Calculations (PBEsol, GPAW) are used to find at which share of P replaced by As the mean nearest-neighbour distance of Al2PN (P3m1) equals 2.0296 Å, to within 0.0010 Å. Calculations can be carried out at 0, 33.3, 66.7 and 100 % and at no other settings.

The search begins at 33.3 %, which gives 2.0371 Å.
Result too high. A second setting, 66.7 %, is tested to fix the direction. It gives 2.0452 Å.
The last two runs, joined by a straight line, put the target near 2 %. At 0 %, the nearest available setting, 2.0289 Å is obtained.
This is within the tolerance, and the search ends.